Using the unnamed code with rVV10, I determine at which pressure the density of CdH6C2 (P2_1/c) is 2.899 g/cm³, to within 0.020 g/cm³. The protocol allows runs at 0, 0.5, 1 and 2 GPa and at no other settings.

I start at 0 GPa. The result is 2.530 g/cm³. The result so far is too low. Since pressure raises the density, I move to 1 GPa, which gives 2.755 g/cm³.

A straight line through the last two runs reaches the target at about 1.64 GPa. The nearest available setting is 2 GPa, which gives 2.898 g/cm³. This is close enough to 2.899 g/cm³, so no further run is needed.